This search looks for the biaxial strain in the (0001) plane that gives Rb4TiPtBr12 (P-3m1) an in-plane stress of 0.50 GPa, within 0.06 GPa. All runs use PBEsol in VASP 6.6.1. The choice is limited to -1.6, -0.8, +0.8 and +1.6 %. Runs at other settings are not possible.

The search starts at −0.8 %, which gives −0.33 GPa. Current value: too low. Since more stretching needs more tensile stress, the search moves toward +1.6 %. The run at +1.6 % gives 0.53 GPa. This is within the tolerance. The search ends here.